We look for a crystal among 12 crystals of three elements whose longitudinal speed of sound is 7.1 km/s, to within 0.2 km/s. Each candidate is calculated in turn with MACE-MPA-0, using MACE 0.3.16.

Previous calculations have established the mean nearest-neighbour distance of each candidate. These values are collected here.

| candidate | mean nearest-neighbour distance (Å) |
|---|---|
| Ti7TaC4 (R3m) | 2.104 |
| LiInGe (half-Heusler) | 2.758 |
| CaZn3Cu2 (Cmmm) | 2.644 |
| FeCoB2 (Amm2) | 1.967 |
| SrGeS3 (cubic perovskite) | 2.607 |
| GaRu2P (P2_1) | 2.346 |
| HfNb3O8 (Imm2) | 2.034 |
| Al4Ga3Tl (R-3m) | 2.978 |
| NaAg7O4 (R-3m) | 2.099 |
| ZrCrN2 (P4/mmm) | 2.184 |
| Ni5CuSe6 (R-3) | 2.505 |
| Hf3Si3N8 (C2) | 1.804 |

The choice of candidates is guided by earlier results for crystals of three elements, in which a larger mean nearest-neighbour distance mostly came with a lower longitudinal speed of sound.

A first calculation, for NaAg7O4, yields 3.0 km/s.

Since the value is too low, the next candidate is FeCoB2, with a smaller mean nearest-neighbour distance of 1.967 Å. Its result is 7.8 km/s.

Following a straight line through the last two results, the target should lie near a mean nearest-neighbour distance of 1.986 Å. The closest remaining candidate, HfNb3O8 at 2.034 Å, gives 7.0 km/s.

This crystal therefore meets the requirement, which completes the search.